## A screen of crystals that contain magnesium by refractive index

The question here is which of 12 crystals that contain magnesium reaches a refractive index of 1.90, give or take 0.03. We calculated the refractive index one candidate at a time, using PBEsol in VASP.

For each candidate, the minimum direct gap is known from previous calculations:

| candidate | structure | minimum direct gap (eV) |
|---|---|---|
| MgZn3Se4 | I-42m | 1.52 |
| CaMgAl4O8 | F-43m | 4.69 |
| MgHfO3 | P4mm | 2.29 |
| MgSiP2 | Pna2_1 | 1.80 |
| MgSc2O4 | R3m | 3.30 |
| NaLiMg2F6 | Amm2 | 6.91 |
| MgWO4 | P2/c | 3.41 |
| Mg3ZnO4 | R-3m | 3.28 |
| MgZnCd2S4 | Pm | 1.64 |
| MgSiO3 | R3c | 5.49 |
| Sr2MgMoO6 | I4/m | 2.26 |
| MgH2 | Pa-3 | 3.27 |

To pick candidates, we used a trend from earlier results for crystals that contain magnesium. There, a larger minimum direct gap mostly comes with a lower refractive index.

The first candidate is MgHfO3, and its refractive index comes out as 1.98. The result is too high. Mg3ZnO4, with a minimum direct gap of 3.28 eV, is a candidate with a larger minimum direct gap, and it gives 1.89. This crystal fits the target of 1.90, and the search ends after two runs.